Finding a wanted band gap among crystals of space group I-42m

Which of 9 crystals of space group I-42m has a band gap of 0.969 eV, to within 0.100 eV? We calculate the band gap one candidate at a time with HSE06 in VASP. All calculations start from structures relaxed with LDA. Each candidate's mean atomic mass is available in advance, as listed below.

| candidate | mean atomic mass (u) |
|---|---|
| BaCaHf2O6 | 63 |
| Li3PSe4 | 46 |
| SrCaTi2O6 | 32 |
| Au2HgSiTe4 | 142 |
| Ag2HgSiTe4 | 119 |
| In4As3P | 89 |
| Li3PS4 | 23 |
| CaTi2PbO6 | 44 |
| BaCaTi2O6 | 37 |

For crystals of space group I-42m, earlier results suggest that as the mean atomic mass rises, the band gap tends to fall. That helps in choosing which candidate to try.

The search begins with BaCaHf2O6. Its calculated band gap is 5.774 eV. Since the value is too high, we move to Au2HgSiTe4, which has a higher mean atomic mass (142 u). The result is 0.000 eV. Linear estimation from the last two results points to a mean atomic mass of about 129 u. Next is Ag2HgSiTe4, closest at 119 u, giving 0.679 eV. That falls short. A crystal with a lower mean atomic mass is next, namely In4As3P at 89 u, giving 0.909 eV. So this is the crystal that matches the target of 0.969 eV, and the search ends.